A crystal with a minimum direct gap of 0.59 eV, within 0.10 eV, was searched for among 15 crystals that contain silicon. To this end, the minimum direct gap was computed with VASP, using AM05, for one candidate at a time. Below, the volume per atom known from earlier calculations is tabulated for each of the candidates.

```
candidate          structure  volume per atom (Å³)
SiGe2SnO8               Cmmm                  9.78
TiSiC2                   R3m                 11.59
SiGe3                   P3m1                 22.29
Ti2Pt2SiGe             P-4m2                 16.89
SiO2                    C2/c                 15.78
ZnCu2SiTe4             I-42m                 26.22
SiC4                    R-3m                  7.51
SiGeSn2O8                I-4                 10.10
HfSiC2                   R3m                 12.93
SrSiO3      cubic perovskite                  9.80
SiGe3                  P-4m2                 22.32
Al2SiGeO7                 Cm                 10.54
Si10GeSn                  Cm                 21.34
HfSiC2                  P3m1                 12.92
Si3Ge                   P3m1                 20.75
```

For crystals that contain silicon, earlier results indicate that the minimum direct gap is mostly smaller when the volume per atom is larger. This relation was applied in selecting the candidates.

The first candidate was SiGeSn2O8, for which a minimum direct gap of 1.61 eV was obtained. As the value was too high, HfSiC2 (R3m) was taken next because of its larger volume per atom of 12.93 Å³. A value of 1.21 eV was obtained. A straight line through the last two results put the target at a volume per atom of about 17.32 Å³. Of the candidates left, Ti2Pt2SiGe came nearest, at 16.89 Å³, and gave 0.88 eV. Fitting a straight line to the last two results pointed to a volume per atom of about 20.37 Å³. Next was Si3Ge, with 20.75 Å³, the nearest available. Result: 0.63 eV. Agreement within the tolerance was thereby obtained, and the search among the crystals was ended after four runs.